### MnWO4 (P2/c) and biaxial strain in the (100) plane: a step-by-step search for a wanted effective hole mass

This search asks which biaxial strain in the (100) plane gives MnWO4 (P2/c) an effective hole mass of 0.858 mₑ, with a tolerance of 0.010 mₑ. The answer comes from a series of calculations with PBEsol in GPAW 26.7.0. Only 0, +1.5, +3 and +4.5 % are available as settings for the runs, and any answer must be chosen from among them.

We begin with a first run at +4.5 %, which gives 1.053 mₑ. Since the first run sat at the edge of the available settings and its value was too high, all remaining candidates lie on one side. Of these, +3 % comes next, and it gives 0.987 mₑ.

From a linear estimate based on the latest two runs, the target should be reached at about +0.1 %. We choose 0 % as the nearest setting and obtain 0.860 mₑ. This is close enough to 0.858 mₑ to count as a match, so no further runs are needed. In total we made three runs.